We look for the biaxial strain in the (0001) plane at which Li2IrOsO6 (R-3) has a density of 8.073 g/cm³ (to within 0.010 g/cm³), using SevenNet-0 in SevenNet. Runs can be performed at -3, -2, -1 and 0 %, but not at any intermediate setting.

Starting at -2 %, we obtain 8.214 g/cm³.

Given that stretching a crystal usually lowers its density, we step from a result that is too high to -1 %. There we find 8.141 g/cm³.

A linear estimate from the last two results points to about -0.1 %, so we run at 0 % and obtain 8.073 g/cm³.

This lies within the tolerance, which completes the search.

The table below lists all runs described above, in the order in which they were made.

<table>
<tr><th>strain (%)</th><th>density (g/cm³)</th></tr>
<tr><td>-2</td><td>8.214</td></tr>
<tr><td>-1</td><td>8.141</td></tr>
<tr><td>0</td><td>8.073</td></tr>
</table>